For MgHgS2 (P3m1), the mean nearest-neighbour distance depends on the share of S replaced by Se. Runs with MACE-MPA-0 in MACE are used to find where it equals 2.59 Å, within 0.01 Å. The settings open to calculation are 0, 16.7, 66.7, 83.3 and 100 %.

We begin at 0 %. The result is 2.51 Å.

The opening run sat at one end of the range of settings. Its value is too low. This leaves only the settings on one side. The search continues with 66.7 %, which yields 2.56 Å.

The value moved toward the target without reaching it. We therefore go on to 100 %, which yields 2.64 Å.

A straight line through the last two runs reaches the target at about 79 %. The nearest available setting is 83.3 %, and it gives 2.59 Å.

This value is close enough to the target of 2.59 Å. No further run is needed.

The table below lists all runs described above in the order in which they were made.

```
share replaced (%)  mean nearest-neighbour distance (Å)
0                                                  2.51
66.7                                               2.56
100                                                2.64
83.3                                               2.59
```